This section asks which pressure gives LiI (rock salt) a density of 4.44 g/cm³, within 0.02 g/cm³, and answers it with r2SCAN calculations in VASP 6.6.1. Calculations can be done at 0, 0.5, 1 and 2 GPa and at no other setting.

The search begins at 1 GPa, with a result of 4.30 g/cm³.

It is known that pressure raises the density. With the current value too low, the search continues at 2 GPa, which yields 4.45 g/cm³. This agrees with 4.44 g/cm³ to within the tolerance, and the search is complete.